The strain normal to the plane of Cu2Ag3Au3 (P-4m2) is to be brought to −2.0 %, within 0.4 %, by choosing the biaxial strain in the (001) plane. PBE calculations in VASP are used. Runs can be made at -3, -1.5, +1.5 and +3 % only.

The first run, at −1.5 %, gives 2.1 %. So far the value was too high. The search moved to +1.5 % because a crystal that is stretched in a plane usually gets thinner across it. This run gave −2.2 %. The value is within the tolerance of the target, so the search stopped. An interpolation between the runs places exactly −2.0 % at about +1.36 %.